Choosing the share of Be replaced by Cd that gives BeSe (zinc blende) a wanted density

For BeSe (zinc blende), where does the density hit 4.36 g/cm³, to within 0.06 g/cm³, as we vary the share of Be replaced by Cd? We find out with PET-OMat-S+D3(BJ) in UPET. Now, runs can be done at 0, 25, 50, 75 and 100 %, but not at any other setting.

Our opening run at 100 % yields 5.54 g/cm³. The first run lay at the limit of the available settings, and its value is too high. Of the settings left, 75 % is taken next. The result is 5.47 g/cm³.

Since the last step went the right way without reaching the target, 50 % is next, and it gives 5.26 g/cm³. Right direction, not enough distance, so we push on to 0 %, which gives 4.38 g/cm³. That is within the tolerance of the target, so the search stops here.